## Dependence of the minimum direct gap of InSb (zinc blende) on the thickness of a film with (110) faces and choice of a working point

The question here is which thickness of a film with (110) faces gives InSb (zinc blende) a minimum direct gap of 0.52 eV, to within 0.04 eV. Calculations with PBE, run in VASP, are used to answer it. Within this protocol, a run can be made at each of 4.7, 7, 9.3 and 11.7 Å, and at no setting outside this list.

Starting at 7 Å, the result is 0.78 eV. The result exceeds the target. With only one run the direction is unclear, so 11.7 Å is tried as a second point and gives 0.50 eV. The result lies close enough to the target of 0.52 eV, and the search stops after two runs.